### Selecting one of the crystals of two elements by its mean nearest-neighbour distance

The question is which of 11 crystals of two elements has a mean nearest-neighbour distance of 1.90 Å, within 0.04 Å. The mean nearest-neighbour distance was calculated for one candidate at a time, with PBEsol in VASP 6.6.1.

The candidates and their known mean atomic masses are as follows.

```
candidate	structure	mean atomic mass (u)
Ca3Ru2	P4_132	64
InAu3	Cmmm	176
TiO2	Pbca	27
RhRu5	C2/m	101
Ni2Ir7	P-31m	163
NbO2	Imma	42
HfBe	CsCl type	94
Ta3V	Fm-3m	148
CdAg	CsCl type	110
Nb2Si	CdI2 type	71
AgSb	P3m1	115
```

For crystals of two elements, previous results indicate that the mean atomic mass and the mean nearest-neighbour distance tend to rise together: where the mean atomic mass is higher, the mean nearest-neighbour distance is mostly larger as well. This informs the order of candidates. For the first candidate, Ni2Ir7, the mean nearest-neighbour distance comes out as 2.63 Å. The value is too high. Moving to a lower mean atomic mass, the next candidate was Ca3Ru2, with 64 u, and it gave 2.85 Å. The rule of thumb failed for Ca3Ru2, whose result lies further from the target. Clearly the mean atomic mass is not the only influence. Since the result is above the target, I chose a crystal with a lower mean atomic mass, namely TiO2 (27 u), which gave 1.88 Å. With this result, the crystal sought has been found, after three runs.